The task is to find, among 10 crystals that contain phosphorus, a crystal whose volume per atom is 20.3 Å³ within 0.3 Å³. Each candidate is calculated in turn with LDA, using CP2K.

The table lists the candidates together with their mean atomic masses, which are already known.

```
candidate,mean atomic mass (u)
AlGa2AsP4 (P-4m2),46
Al2In3P5 (Imm2),55
AlGa2SbP2 (I-4m2),58
MgInP2C2 (Pmm2),38
In5As2P2N (R3m),80
GaBP2 (P3m1),36
AsPTe2Se (R3m),88
ScAl2GaP4 (Pm),37
Ga2In2AsP3 (Amm2),67
AlGa3InAsP4 (Cm),55
```

Earlier results for crystals that contain phosphorus show that those with a higher mean atomic mass mostly have a larger volume per atom. We use this to guide the choice. Starting with AlGa3InAsP4, the calculation gives 21.2 Å³. That is too high, so we turn to a crystal with a lower mean atomic mass: AlGa2AsP4, whose mean atomic mass is 46 u. It gives 20.8 Å³. The result is above the target. The next candidate should have a lower mean atomic mass, and MgInP2C2, at 38 u, gives 16.6 Å³. After three runs, the position is as follows. The search rule and the values already obtained place the wanted mean atomic mass between 38 u and 46 u, yet no remaining candidate lies within those limits. The nearest we came was AlGa2AsP4, with 20.8 Å³.